Aim: find the strain along [111] under uniaxial stress at which SrSnO3 (cubic perovskite) has a density of 6.06 g/cm³ (tolerance 0.01 g/cm³). Method: PBE, run in GPAW. Possible settings for the runs: -2, -1, 0, +1 and +2 % only.

At 0 % the result is 6.12 g/cm³.

+1 % next, because the value is too high and stretching a crystal usually lowers its density. Result: 6.09 g/cm³.

The last two runs, joined by a straight line, meet the target at roughly +2.0 %. Using +2 %, the nearest available, gives 6.06 g/cm³.

Inside the tolerance, so search finished. Total: three runs.